**How the biaxial strain in the (0001) plane sets the volume per atom of AlTlSeS (R3m)**

For AlTlSeS (R3m), we look for the biaxial strain in the (0001) plane that brings the volume per atom to 22.221 Å³, allowing a tolerance of 0.030 Å³. Each run is a PBEsol calculation in VASP. Only the following settings can be computed: 0, +0.75, +1.5 and +2.25 %.

We begin at 0 %, which gives 21.763 Å³.

We know that stretching a crystal usually gives it more volume. With the current value too low, this points to +0.75 % as the next setting, and the run there gives 21.997 Å³.

By a linear estimate through the last two runs, the target lies near +1.47 %. The run at +1.5 %, the nearest available setting, gives 22.210 Å³.

The result is within the tolerance of the target value, so no further runs are needed. In total the search took three runs.